Finding the biaxial strain in the (001) plane that gives Ge5Te4S (Cm) a chosen mean nearest-neighbour distance

The task was to set the biaxial strain in the (001) plane so that Ge5Te4S (Cm) had a mean nearest-neighbour distance of 2.6922 Å, within 0.0009 Å. Calculations with r2SCAN in VASP 6.6.1 answered it. We could run the calculations at -1.2, 0, +1.2 and +2.4 % and at no other settings.

A first run at 0 % came out at 2.7032 Å. That was too high. One run did not show which way to go, so we tried +1.2 %. It gave 2.6927 Å. The run at +1.2 % gave 2.6927 Å and met the target. We stopped after two runs.